Tuning the lattice parameter a of SiGe (zinc blende) through the share of Ge replaced by C

I looked for the share of Ge replaced by C at which SiGe (zinc blende) has a lattice parameter a of 4.3614 Å, within 0.0600 Å. The runs used SCAN in VASP 6.6.1. We can only run it at 0, 25, 75 and 100 %.

I started at 75 %. That gave 4.6541 Å. That was above the target, and one run can't show the direction. A second run at 0 % gave 5.5285 Å.

That went the wrong way. So I tried 100 %, on the other side. It gave 4.3524 Å. This lies within the tolerance of the target. The search took three runs.